## A survey of films with (11-20) faces in search of a wanted electron affinity

To find a crystal among 16 films with (11-20) faces whose electron affinity is 3.845 eV, within 0.060 eV, we run PBE calculations in GPAW 26.7.0 for one candidate at a time. The crystal structures had been relaxed beforehand with PBEsol. The following table gives the band gap of the candidates, as found in earlier calculations.

| candidate | crystal structure | film | band gap (eV) |
|---|---|---|---|
| Zn2SeS(11-20) | R3m | 3.9 Å | 2.93 |
| Al3Ga2B5N10(11-20) | – | 7 Å, Ga at the surface | 2.02 |
| GaInSb2(11-20) | P3m1 | 4.5 Å | 1.34 |
| Ga3AsP2(11-20) | P3m1 | 5.8 Å | 0.33 |
| Ge2SnTe2Se(11-20) | P3m1 | 8.4 Å | 0.69 |
| LiScS2(11-20) | P-6m2 | 8.7 Å | 1.60 |
| LiAg2BrCl2(11-20) | P3m1 | 7.7 Å | 2.21 |
| GaInAsP(11-20) | R3m | 4.1 Å | 1.73 |
| InAlN2(11-20) | P3m1 | 6.6 Å | 1.21 |
| Hg2TeS(11-20) | P3m1 | 4.4 Å | 1.74 |
| Sn2PbTe2Se(11-20) | P3m1 | 8.8 Å | 0.70 |
| AlInP2(11-20) | P3m1 | 8.0 Å | 1.79 |
| HgS(11-20) | wurtzite | 8.3 Å | 1.01 |
| GaInP2(11-20) | R3m | 4.0 Å | 1.86 |
| CdHg2Se3(11-20) | P3m1 | 8.7 Å | 0.83 |
| CdSiAs2(11-20) | R3m | 8.2 Å | 0.33 |

For films with (11-20) faces, a larger band gap mostly goes with a smaller electron affinity, as earlier results show. We use this to choose among the candidates. A first calculation for Sn2PbTe2Se(11-20) yields an electron affinity of 3.681 eV. This is too low, so we turn to a crystal with a smaller band gap: Ga3AsP2(11-20), with 0.33 eV. It gives 4.928 eV. The last two results, taken along a straight line, point to a band gap of about 0.65 eV. Among those left, Ge2SnTe2Se(11-20) with 0.69 eV is nearest, and it gives 3.839 eV. This is the crystal that was sought, so the search ends here.